Share of Ga replaced by B and the heat capacity at 300 K of GaAs (zinc blende)

Calculations with PET-OMAD-S in UPET 0.3.1 show at which share of Ga replaced by B the heat capacity at 300 K of GaAs (zinc blende) comes to 22.4 J/(K·mol of atoms), within 0.3 J/(K·mol of atoms). We can compute results at 0, 25, 50, 75 and 100 %, and at no other setting.

First, a run at 0 %. It gives 23.4 J/(K·mol of atoms). The search started from an extreme setting. That run gave a value that was too high. All remaining settings therefore lie on one side. The next choice was 50 %, which gave 21.2 J/(K·mol of atoms). Drawing a straight line through the last two results gives about 23 %. The run at 25 %, the nearest setting, yields 22.5 J/(K·mol of atoms). The value falls within the tolerance. The search took three runs in all.